### Density of KBiF6 (P4_2/mcm) as a function of pressure

We want the pressure at which KBiF6 (P4_2/mcm) has a density of 5.1 g/cm³, with a tolerance of 0.1 g/cm³. Each run is a WC calculation in SIESTA. Only the following settings can be used in a run: 0, 2, 4 and 8 GPa.

At 0 GPa, the first run gives 4.2 g/cm³. At this point the result is too low. It is known that pressure raises the density. Applying this, the next setting is 2 GPa, and the run gives 4.5 g/cm³. The result moved toward the target but did not reach it. So we go further, to 4 GPa, and get 4.8 g/cm³. That was a step in the right direction, though not far enough. At 8 GPa, further on, the result is 5.1 g/cm³. This lies within the tolerance around the target, and the search is complete after four runs.